## Screening of crystals of space group Imm2 for a prescribed band gap

Objective: identify which of 9 crystals of space group Imm2 has a band gap of 2.27 eV, within 0.08 eV. The band gap is calculated for one candidate at a time with r2SCAN in VASP 6.6.1. Known values of mean atomic mass for all candidates:

| candidate | mean atomic mass (u) |
|---|---|
| TiSi2GeO8 | 25.39 |
| AlGa2SbAs2 | 73.01 |
| Zr2Pb4Sb2O13 | 69.66 |
| Y2ScAlInN5 | 43.46 |
| SiPb2 | 147.49 |
| Sc3AlN4 | 27.23 |
| ZrHfTaNb2N5 | 70.65 |
| TiTaVC3 | 52.63 |
| AlIn2AsN2 | 59.93 |

Earlier results for crystals of space group Imm2 show that those with a higher mean atomic mass mostly have a smaller band gap. This guides the choice of candidates.

Run 1, AlGa2SbAs2: 0.84 eV.

The value is too low. TiSi2GeO8, with its lower mean atomic mass of 25.39 u, is calculated next and yields 2.27 eV.

This crystal meets the criterion, which concludes the search.